Using PBE in GPAW, I searched for the strain along [110] under uniaxial stress at which ScInN2 (P4/mmm) has a volume per atom of 12.374 Å³, with a tolerance of 0.010 Å³. Only a fixed set of settings was available for the calculations, namely 0, +1.2, +2.4 and +3.6 %, so the answer has to be one of these.

A first run was made at +1.2 %, and the result is 12.308 Å³.

It is known that stretching a crystal usually gives it more volume. As the result up to this point was too low, this pointed towards +3.6 %, which gave 12.447 Å³.

A straight line through the last two runs reaches the target at about +2.3 %. The nearest available setting is +2.4 %, which gives 12.376 Å³.

This lies close enough to the target of 12.374 Å³, and the search was therefore stopped after three runs.